The elastic constant C33 of crystals that contain titanium: a search for a given value

Calculations with PET-OMAD-S in UPET are performed on one candidate at a time to find which of 12 crystals that contain titanium has an elastic constant C33 of 180.5 GPa, within 10.0 GPa.

The formation energy of each candidate, known from earlier calculations, is listed in the following table.

| candidate | structure | formation energy (eV/atom) |
|---|---|---|
| Zr2Ti2CN3 | R3m | -1.69 |
| Ti2NbAl5 | P4/mmm | -0.36 |
| TiGa3 | I4/mmm | -0.43 |
| HfTi2TaN4 | P3m1 | -1.74 |
| Ti3VC2N2 | R-3m | -1.38 |
| ScTi6Mo | P-6m2 | 0.10 |
| TiSnN2 | R-3m | -0.61 |
| TiMoN2 | R-3m | -1.13 |
| HfTi5CN5 | P3m1 | -1.79 |
| TiAlWC | P6_3mc | -0.51 |
| TiNbB4 | P6/mmm | -0.97 |
| TiVMoC2 | R3m | -0.55 |

In earlier results for crystals that contain titanium, crystals with a higher formation energy were mostly found to have a lower elastic constant C33, and this was taken into account in choosing the next candidate.

Calculation of Ti3VC2N2 as the first candidate yields 459.7 GPa.

To lower the result, a crystal with a higher formation energy is selected: ScTi6Mo (0.10 eV/atom). Its calculation yields 181.1 GPa.

This crystal is therefore the one that was sought, and the search was concluded after two runs.